Among 12 films with (110) faces, one with an ionisation energy of 6.6 eV, within 0.1 eV, was sought. Candidates were calculated one after another with PBEsol, using GPAW.

Earlier calculations had given the band gap for each candidate, listed in the table below.

```
candidate        crystal structure                     film  band gap (eV)
CuInS2(110)                  I-42d                    3.9 Å          1.390
Cs2SnI4Br2(110)               Imm2                    6.6 Å          0.782
CsSrCl3(110)                  Cmcm                   12.4 Å          4.724
RuS2(110)                     Pa-3                    7.9 Å          0.157
NaC(110)                  I4_1/acd                    7.1 Å          3.308
GaAlAs2(110)                 I-42d                   14.0 Å          0.709
K3Sb(110)                    Fm-3m                   11.9 Å          0.399
CdSnAs2(110)                 I-42d                    8.7 Å          0.585
ZnS(110)               zinc blende                   17.0 Å          2.256
BN(110)                zinc blende                    6.4 Å          2.147
Li3ICl2(110)                I4/mmm                   13.7 Å          4.659
Hg5Te3Se2(110)                   –  12 Å, Se at the surface          0.261
```

In earlier results for films with (110) faces, those with a larger band gap tended to have a higher ionisation energy. Candidates were chosen with this in mind.

The calculation for CdSnAs2(110), the starting candidate, gave 4.9 eV. A candidate with a larger band gap was needed because the result was too low. NaC(110), with 3.308 eV, gave 4.9 eV. Too low. The search moved to a larger band gap and chose CsSrCl3(110), at 4.724 eV, which gave 6.7 eV. The search ended here, since this was the crystal that had been sought.